Calculations with r2SCAN in the unnamed plane-wave code are used to find the pressure that brings the lattice parameter c of TiMoN2 (P6_3/mmc) to 11.0927 Å within 0.0060 Å. Only the following settings can be evaluated: 0, 4, 8, 12 and 16 GPa.

A first calculation at 0 GPa yields 11.1290 Å. At this stage the result is too high. It is known that pressure usually shortens the lattice parameters. The search therefore moves to 8 GPa, where the value is 11.0618 Å. Drawing a straight line through the two most recent results gives an estimate of about 4.3 GPa. At 4 GPa, the nearest setting available, the value is 11.0939 Å. This satisfies the tolerance, and the search is concluded.